A band gap of 0.98 eV, within 0.05 eV, is the target of this search among 12 films that contain copper. For each candidate, the band gap is obtained from a separate r2SCAN+D3(BJ)-ATM calculation in the unnamed code.

For each candidate, the mean nearest-neighbour distance obtained in earlier calculations is shown below.

<table>
<tr><th>candidate</th><th>crystal structure</th><th>film</th><th>mean nearest-neighbour distance (Å)</th></tr>
<tr><td>AlCu8(110)</td><td>I4/mmm</td><td>10.8 Å</td><td>2.50</td></tr>
<tr><td>SrCu2S2(100)</td><td>I4/mmm</td><td>11.2 Å</td><td>2.40</td></tr>
<tr><td>AlCuSe2(110)</td><td>I-42d</td><td>6.0 Å</td><td>2.35</td></tr>
<tr><td>AlGaCu2O4(11-20)</td><td>P-3m1</td><td>4.4 Å</td><td>1.81</td></tr>
<tr><td>Cu2GeS3(010)</td><td>Cc</td><td>17.0 Å</td><td>2.23</td></tr>
<tr><td>GaCuO2(10-10)</td><td>P6_3/mmc</td><td>10.5 Å</td><td>1.87</td></tr>
<tr><td>CuBSe2(110)</td><td>I-42d</td><td>7.4 Å</td><td>2.10</td></tr>
<tr><td>Cu2Ag3(101)</td><td>P4/nmm</td><td>11.2 Å</td><td>2.63</td></tr>
<tr><td>Al2Cu(010)</td><td>Cmcm</td><td>5.8 Å</td><td>2.60</td></tr>
<tr><td>ThCu2Si2(100)</td><td>I4/mmm</td><td>6.1 Å</td><td>2.50</td></tr>
<tr><td>CuPd3Sn4(10-10)</td><td>P-3m1</td><td>10.7 Å</td><td>2.67</td></tr>
<tr><td>Sr2ZnCu2S2O2(100)</td><td>I4/mmm</td><td>4.0 Å</td><td>2.20</td></tr>
</table>

For films that contain copper, it is known from earlier results that a larger mean nearest-neighbour distance is mostly accompanied by a smaller band gap. This trend is used to select the next candidate.

The search starts with Cu2Ag3(101), which gives 0.00 eV. A smaller mean nearest-neighbour distance is sought in the next candidate because the last result lies below the target. This leads to Sr2ZnCu2S2O2(100), with 2.20 Å, which gives 0.39 eV. The last result falls short of the target. A candidate with a smaller mean nearest-neighbour distance is therefore calculated: GaCuO2(10-10) (1.87 Å), which yields 1.01 eV. The search ends here, since this crystal reaches the target of 0.98 eV within the tolerance after three runs.